**Selecting from crystals that contain titanium by density**

Among 10 crystals that contain titanium, we seek one with a density of 5.152 g/cm³ ± 0.200 g/cm³, computing candidates in turn with PET-OMAD-S using UPET.

Each candidate's mean atomic mass is available beforehand:

| candidate | structure | mean atomic mass (u) |
|---|---|---|
| TiFe | CsCl type | 51.86 |
| Ti2VB6 | R-3m | 23.50 |
| KLaTiNbO6 | F-43m | 41.48 |
| TiTaAl5W | P4/mmm | 68.45 |
| BaCaTi2O6 | Amm2 | 36.91 |
| Ti3SnC2 | P6_3/mmc | 47.72 |
| Ti2Pt2SiGe | P-4m2 | 97.77 |
| TiPt3Si3Ge | Pm | 98.75 |
| ZrHf3Ti2N6 | C2/m | 67.21 |
| HfTi2NbN4 | P-6m2 | 52.89 |

Guided by earlier results, in which crystals that contain titanium with a higher mean atomic mass mostly show a higher density, the search proceeds accordingly.

1. The first candidate, TiFe, gives 6.942 g/cm³.
2. The value is too high. BaCaTi2O6, with a lower mean atomic mass (36.91 u), gives 5.070 g/cm³.

The search stops here: this is the crystal sought.